## A target Debye temperature among crystals that contain barium

This section looks for a crystal among 11 crystals that contain barium whose Debye temperature is 159.07 K, within 10.00 K. Candidates are calculated one after another with CHGNet 0.3.0 in the chgnet package.

Earlier calculations give the volume per atom for every candidate, as listed here.

<table>
<tr><th>candidate</th><th>volume per atom (Å³)</th></tr>
<tr><td>BaCd2As2 (P-3m1)</td><td>28.871</td></tr>
<tr><td>Ba2TaFeO6 (P4/mmm)</td><td>13.905</td></tr>
<tr><td>Ba2TiO4 (I4/mmm)</td><td>15.861</td></tr>
<tr><td>BaCd2Sb2 (P-3m1)</td><td>33.709</td></tr>
<tr><td>Ba2ZrO4 (I4/mmm)</td><td>17.573</td></tr>
<tr><td>Ba2PbO4 (I4/mmm)</td><td>18.462</td></tr>
<tr><td>BaSnO3 (cubic perovskite)</td><td>14.687</td></tr>
<tr><td>BaCd2P2 (P-3m1)</td><td>26.363</td></tr>
<tr><td>BaIrO3 (cubic perovskite)</td><td>13.629</td></tr>
<tr><td>Ba2SnO4 (I4/mmm)</td><td>17.094</td></tr>
<tr><td>Ba4FeNiO8 (Pc)</td><td>17.651</td></tr>
</table>

Within crystals that contain barium, earlier results point to a lower Debye temperature for those with a larger volume per atom, in most cases. This serves as a guide in the search.

Starting with Ba2SnO4, the calculation gives 323.96 K. That is too high, so a crystal with a larger volume per atom comes next: BaCd2P2, with 26.363 Å³. It gives 155.59 K. The search ends here, since this crystal meets the target of 159.07 K.